The task was to identify, among 12 crystals that contain zirconium, a crystal with a formation energy of -1.0853 eV/atom ± 0.1000 eV/atom. I calculated candidates one by one using r2SCAN in the unnamed plane-wave code.

Known mean atomic mass of the candidates:

| candidate | mean atomic mass (u) |
|---|---|
| Zr2SO3 (Pmn2_1) | 43.8 |
| ZrTaV4 (I2_12_12_1) | 79.3 |
| Ba2ZrRuO6 (P4/mmm) | 56.3 |
| Zr4AgAu (P4/mmm) | 111.6 |
| BaSrZrPbO6 (Pmm2) | 61.9 |
| Zr2HfC3 (I4/mmm) | 66.2 |
| ZrHfTiN3 (C2/m) | 59.9 |
| Zr3Hf (Cu3Au type) | 113.0 |
| ZrHf2N (Cmmm) | 115.6 |
| ZrHfW2O8 (P2/m) | 63.8 |
| Zr2GaC (P6_3/mmc) | 66.0 |
| ZrAlCuAg (P4mm) | 72.4 |

To choose among the candidates, I rely on earlier results for crystals that contain zirconium, which show that those with a higher mean atomic mass mostly have a higher formation energy. Starting candidate: BaSrZrPbO6, result -2.7237 eV/atom. Since the value falls short of the target, I took ZrTaV4, whose mean atomic mass is higher at 79.3 u. The result was -0.0078 eV/atom. Linear estimate: mean atomic mass of about 72.4 u. Nearest remaining candidate: ZrAlCuAg, 72.4 u. Result: -0.1921 eV/atom. To bring the value down, I picked ZrHfW2O8, with a lower mean atomic mass (63.8 u), and got -2.6644 eV/atom. A straight line through the last two results puts the target at a mean atomic mass of about 69.3 u. Of the remaining candidates, Zr2HfC3 comes nearest (66.2 u), and it gave -1.0875 eV/atom. That matches the target of -1.0853 eV/atom within the tolerance, so this is the crystal I was after.